This section looks for a band gap of 4.046 eV among 11 crystals of space group I-42m, with a tolerance of 0.060 eV. Calculations use PBEsol in VASP and are done one by one.

The mean nearest-neighbour distance of each candidate is known from earlier calculations:

| candidate | mean nearest-neighbour distance (Å) |
|---|---|
| Zn2InAgTe4 | 2.68 |
| LiZr4CuSb6 | 2.86 |
| ZrHf2TiSe8 | 2.55 |
| Li3VO4 | 1.81 |
| Zn2SeS | 2.36 |
| In2Ag7Au5Sn2 | 2.92 |
| BaLi2GeSe4 | 2.54 |
| Hf3SnS8 | 2.48 |
| Zn2GaAgTe4 | 2.64 |
| CaCu2GeTe4 | 2.64 |
| Zn2AlAgTe4 | 2.64 |

Earlier results for crystals of space group I-42m show that those with a larger mean nearest-neighbour distance mostly have a smaller band gap. This guides the choice.

Zn2AlAgTe4 is calculated first. The band gap is 1.064 eV. To bring the value up, a crystal with a smaller mean nearest-neighbour distance is chosen. This is Li3VO4 (1.81 Å), which gives 4.013 eV. This crystal is the one that was looked for.